## Finding a bulk modulus match among crystals that contain tin

Search across 9 crystals that contain tin. Target bulk modulus: 139 GPa ± 4 GPa. Each candidate is run with PBE in VASP. Formation energy of the candidates, from earlier calculations:

| candidate | structure | formation energy (eV/atom) |
|---|---|---|
| Si4Ge3Sn | Pm-3m | 0.405 |
| MgZnSnO4 | Imma | −1.847 |
| Mg4SiSnO8 | C2/m | −2.462 |
| SrSnPb2 | P4/mmm | −0.361 |
| HfSnS4 | Imma | −0.910 |
| SnSe2 | I-42d | −0.309 |
| Si2GeSnO8 | Immm | −2.021 |
| BaSrTiSnO6 | Pmm2 | −2.651 |
| Ag3Sn | Cu3Au type | −0.004 |

For crystals that contain tin, a higher formation energy has mostly gone with a lower bulk modulus in earlier results. That trend steers the selection. Starting point SrSnPb2, result 37 GPa. Result too low. Next candidate Si2GeSnO8, formation energy −2.021 eV/atom, lower than before. Result 226 GPa. Line through the last two results: formation energy ≈ −1.257 eV/atom. Nearest candidate left is HfSnS4 at −0.910 eV/atom. It gives 38 GPa. From a linear estimate, the target lies at a formation energy of about −1.507 eV/atom. MgZnSnO4 has −1.847 eV/atom and yields 145 GPa. After four runs, the search stops here. The trend in the results and the search rule place the wanted formation energy between −1.847 eV/atom and −0.910 eV/atom, and no untried crystal has a value there. The nearest was MgZnSnO4's, at 145 GPa.